Finding the pressure that gives CoRuSi4 (P4/mmm) a chosen density

At which pressure does the density of CoRuSi4 (P4/mmm) come to 5.53 g/cm³, within 0.02 g/cm³? We answer this with PBE calculations in VASP 6.6.1. The search is limited to the settings 0, 4, 8, 12 and 16 GPa.

The search begins at 0 GPa. This gives 5.42 g/cm³. The value so far is too low. We know that pressure raises the density. The next setting is therefore 8 GPa. It gives 5.65 g/cm³.

Draw a straight line through the last two points. It meets the target near 3.8 GPa. At 4 GPa, the closest setting, we get 5.54 g/cm³. This matches the target of 5.53 g/cm³ within the tolerance. The search ends after three runs.

The runs are summarized in the following table. They appear in the order in which they were carried out.

```
pressure (GPa)  density (g/cm³)
0                          5.42
8                          5.65
4                          5.54
```